Among 14 crystals that contain lead, the one with an effective hole mass of 0.857 mₑ is to be found, to within 0.030 mₑ. The candidates are calculated one at a time in FLEUR MaX-R8.1 with PBE. For the relaxation of the crystal structures, which was done before these calculations, PBEsol had been used.

From earlier calculations, the band gap is already available for every candidate. These values are shown below.

| candidate | band gap (eV) |
|---|---|
| LaAlPbO4 (I4mm) | 2.4 |
| PbSb2O6 (P-31m) | 2.0 |
| HfTiPb2O6 (Fm-3m) | 2.4 |
| Cs2CdPbF6 (Fm-3m) | 3.7 |
| PbTe (rock salt) | 0.7 |
| CdPbSe2 (R-3m) | 0.4 |
| Pb2SeS (P3m1) | 1.1 |
| Si3PbC4 (P3m1) | 0.5 |
| CaPbO2 (P-6m2) | 1.5 |
| PbS (rock salt) | 0.3 |
| CaPbS2 (R-3m) | 1.7 |
| CsPbCl3 (cubic perovskite) | 1.9 |
| SrPbF4 (R-3m) | 4.6 |
| ZnPbSeS (P3m1) | 0.7 |

Earlier results for crystals that contain lead show that those with a larger band gap mostly have a larger effective hole mass. This is used to guide the choice of the next candidate.

First, LaAlPbO4 is calculated, and a value of 0.638 mₑ is found. A larger band gap should bring the value up, so Cs2CdPbF6 is chosen, with 3.7 eV. Its result is 0.858 mₑ. This crystal is therefore the one that was looked for, and the search is complete.